## The pressure at which TiPdGe (half-Heusler) attains a given mean nearest-neighbour distance

Calculations with PBEsol in Quantum ESPRESSO serve to find the pressure at which the mean nearest-neighbour distance of TiPdGe (half-Heusler) equals 2.459 Å within 0.004 Å. Runs could be performed at 0, 5, 10 and 20 GPa and at no other settings.

The search starts at 0 GPa, which gives 2.548 Å. Since pressure usually brings the atoms closer together and the present value is too high, 10 GPa is the natural next setting. It yields 2.499 Å. A linear estimate from the last two runs puts the target near 18.2 GPa. The closest setting available is 20 GPa, which gives 2.461 Å. The search thus ends after three runs, the target of 2.459 Å being met within the tolerance.